The lattice parameter a of In2SeS (P-6m2) should reach 3.82 Å, within 0.01 Å. The share of In replaced by Ga needed for this is found by PET-OMat-S+D3(BJ) calculations in UPET. Runs can be made at 0, 25, 50, 75 and 100 % and at no other settings.

We start at 25 % and obtain 3.89 Å. Since the value is too high and one point gives no direction, 50 % is tried next, giving 3.82 Å. With the target of 3.82 Å met within tolerance, no further run is needed. The search took two runs.